Searching crystals that contain titanium for a target formation energy

The task is to identify which of 12 crystals that contain titanium reaches a formation energy of -2.912 eV/atom within 0.100 eV/atom. Calculations with r2SCAN in VASP treat one candidate at a time.

The mean nearest-neighbour distance of the candidates, as obtained in earlier calculations, is summarised in the following table.

| candidate | structure | mean nearest-neighbour distance (Å) |
|---|---|---|
| BaSr2Ti4PbO12 | P4/mmm | 2.1255 |
| TiV3O8 | C222 | 1.9137 |
| Ti2SnPbO6 | P4mm | 1.9694 |
| Ba2TiSnO6 | Amm2 | 2.1355 |
| BaSrTi2O6 | I4mm | 2.0937 |
| Hf5TiN6 | C2/m | 2.2308 |
| Hf2TiMoSi4 | Pmmm | 2.5938 |
| TiMo7 | Cmmm | 2.7140 |
| TiWSi2O8 | Pmm2 | 1.7911 |
| HfTi6N7 | C2/m | 2.1086 |
| TiCuRuW | P4mm | 2.5859 |
| TiTa2WSi4 | Pmm2 | 2.6114 |

Earlier results for crystals that contain titanium show that those with a larger mean nearest-neighbour distance mostly have a higher formation energy. This guides the choice of candidates.

Starting with BaSr2Ti4PbO12, the formation energy is found to be -3.251 eV/atom. Because the result is too low, Hf5TiN6 is calculated next. Its mean nearest-neighbour distance of 2.2308 Å is larger, and it yields -1.983 eV/atom. A linear estimate from the last two results puts the target near a mean nearest-neighbour distance of 2.1537 Å. The nearest remaining candidate is Ba2TiSnO6 (2.1355 Å), which yields -2.955 eV/atom. The crystal therefore meets the requirement, and no further candidate is examined.